I sought the pressure at which the lattice parameter a of ZrZnAgC2 (I-4m2) reaches 4.005 Å within 0.005 Å, using MACE-MPA-0 calculations in MACE. Calculations can be carried out only at the following settings: 0, 1.5, 3 and 6 GPa.

I began at 0 GPa and obtained 4.109 Å.

The value obtained so far was too high. Since pressure usually shortens the lattice parameters, I chose 1.5 GPa as the next setting, which gave 4.079 Å.

The last two runs, joined by a straight line, point to about 5.2 GPa. At 6 GPa, the closest available setting, I obtained 4.007 Å.

With this value inside the tolerance, I stopped the search after three runs in total.